# Screening crystals that contain nitrogen by band gap

This part looks for a crystal among 12 crystals that contain nitrogen whose band gap is 0.566 eV, with a tolerance of 0.080 eV. Candidates are calculated one after the other with PBEsol, using FLEUR. The crystal structures used here had been relaxed beforehand with a different method, PBE.

Before the search starts, the mean atomic mass of each candidate is known. The values are given below.

```
candidate	structure	mean atomic mass (u)
In2AsN	P-4m2	79.6
Hf3N2	R-3m	112.7
ScInN2	R-3m	46.9
Zr2HfCN2	P3m1	66.8
Be2GaN2Cl	P-6m2	25.2
GaAl3N4	P3m1	25.8
TiWCN	P3m1	64.4
ScAlN2	P4/mmm	25.0
Ti3CN2	Immm	30.6
ScAl3N4	Pm-3m	22.7
TaWCN	Pmm2	97.7
AlIn3N4	Pmmm	53.4
```

Earlier results for crystals that contain nitrogen show that those with a higher mean atomic mass mostly have a lower value of the band gap. This was used to guide the choice of candidates.

For the first candidate, ScInN2, the calculated band gap is 1.805 eV. The result lies above the target, so In2AsN is tried next, as its mean atomic mass is higher (79.6 u). It gives 0.000 eV. A linear estimate points to a mean atomic mass of about 69.3 u. Among the remaining crystals, Zr2HfCN2 is closest (66.8 u). For it, 0.000 eV is found. The value is too low. The next choice is therefore AlIn3N4, which has a lower mean atomic mass of 53.4 u, and its result is 0.281 eV. At this point the search has to end. The results so far, read together with the rule we followed, point to a mean atomic mass somewhere between 46.9 u and 53.4 u, but there is no candidate left to try in that interval. Of the four runs, the one for AlIn3N4 came nearest, giving 0.281 eV.